# The biaxial strain in the (0001) plane that gives Pt5TeSe8S (P3m1) a chosen mean nearest-neighbour distance

The task is to find a biaxial strain in the (0001) plane for Pt5TeSe8S (P3m1). At that biaxial strain in the (0001) plane, the mean nearest-neighbour distance should be 2.5618 Å, within 0.0010 Å. Calculations with rev-vdW-DF2 in VASP answer this. The settings at which a calculation may be performed are restricted to 0, +0.75, +1.5 and +2.25 %.

A first calculation at +0.75 % gives 2.5484 Å. So far the result was too low. It is known that stretching a crystal usually moves its atoms apart. That pointed to +2.25 % as the next setting. The run gave 2.5624 Å. The value is close enough to the target. No further runs are needed.